The target was a maximum atomic spin moment of 2.06 μB, with a tolerance of 0.07 μB, and the candidates were 9 crystals of three elements. Each run used rSCAN in Quantum ESPRESSO 7.5 and covered a single candidate. Before these calculations, the crystal structures had been relaxed with PBEsol.

Each candidate's density of states near the Fermi level had been calculated earlier. The values were as follows.

\begin{tabular}{lrr}
\hline
candidate & structure & DOS within 0.2 eV of the Fermi level (states/eV per atom) \\
\hline
Mn3Ni2Pt3 & P4mm & 0.414 \\
Mn3Co3Ni2 & P4mm & 0.571 \\
CoNiRu & P3m1 & 1.124 \\
Co2PdPt & Pmmm & 0.813 \\
Mn2FeNi & P4/mmm & 0.583 \\
Fe2PdPt & Pmmm & 0.579 \\
Fe6NiPt & P4/mmm & 0.598 \\
Ti3MnS6 & R-3 & 0.338 \\
CdCuO2 & P3m1 & 0.433 \\
\hline
\end{tabular}

For crystals of three elements, earlier results indicated that a higher density of states near the Fermi level mostly went with a smaller maximum atomic spin moment. We used this to choose among the candidates.

Starting with Fe6NiPt, we found a maximum atomic spin moment of 3.13 μB. Since the last result was too high, a candidate with a higher density of states near the Fermi level was taken. For Co2PdPt (0.813 states/eV per atom), 2.19 μB was obtained. Being too high, the result led to the choice of CoNiRu, a crystal with a higher density of states near the Fermi level of 1.124 states/eV per atom, which yielded 2.02 μB. This crystal fell within the tolerance, so the search was complete after three runs.